At which biaxial strain in the (11-20) plane does the minimum direct gap of MgTi2GeO6 (R3) reach 1.77 eV, within 0.01 eV? This is answered with PBEsol calculations in VASP 6.6.1. The available settings are -3, -1.5, 0, +1.5 and +3 %. Runs at other values are not possible.

At 0 % the result is 1.94 eV. That is higher than wanted, but from one run the direction is unclear. A run at -3 % gives 1.77 eV. Since this lies within the tolerance, the setting is accepted and the search ends.